## Screening crystals that contain lithium for a set refractive index

Which of 12 crystals that contain lithium has a refractive index of 2.7, within 0.1? We calculate the refractive index with PBEsol in the unnamed plane-wave code, one candidate at a time. Earlier calculations give us a starting point: the band gap of each candidate, shown in the table below.

\begin{tabular}{lrr}
\hline
candidate & structure & band gap (eV) \\
\hline
Cs2LiGaHF5 & Cm & 5.66 \\
NaLiAg2Cl4 & Pmm2 & 1.90 \\
LiAl2AgTe4 & I-4 & 1.80 \\
LiO & P6\_3/mmc & 2.20 \\
NaLi2TaSe3S & Cm & 2.66 \\
Li2Nb2N3F3 & C2 & 1.51 \\
Ca3LiMgB3N6 & R-3m & 2.05 \\
NaLi3F4 & Pm-3m & 7.77 \\
LiAlSe2 & I-42d & 2.91 \\
LiGaMo2O8 & P-1 & 3.40 \\
NaLi3H8N4 & C2 & 2.59 \\
LiNbO2 & P6\_3/mmc & 1.66 \\
\hline
\end{tabular}

Among crystals that contain lithium, a larger band gap usually goes with a lower refractive index, according to earlier results. This helps us decide which candidate to try next.

1. We begin with Ca3LiMgB3N6, which gives 2.1.
2. We are too low, which points to a crystal with a smaller band gap. With 1.51 eV, Li2Nb2N3F3 fits, and it gives 2.8.

That makes this crystal the one we wanted, and the search is done.